# Finding the number of layers that gives GaSe (P6_3/mmc) a target band gap

I wanted to find the number of layers at which the band gap of GaSe (P6_3/mmc) reaches 1.302 eV, within 0.050 eV, using PBE+D3 calculations in SIESTA. All structures used here had first been relaxed with PBE+D3(BJ). In this setup, runs are possible only at 1, 2, 3 and 4 layers.

Starting point: 3 layers, result 1.419 eV. With the value too high and only one run done, I chose 1 layer as a probe. It gave 2.225 eV.

The direction was wrong, so the next run was at 4 layers. It gave 1.273 eV. The result lies within the tolerance of the target, so no further runs are needed.

The following table gives each run I performed, in the order in which it was done.

\begin{tabular}{lr}
\hline
layers & band gap (eV) \\
\hline
3 & 1.419 \\
1 & 2.225 \\
4 & 1.273 \\
\hline
\end{tabular}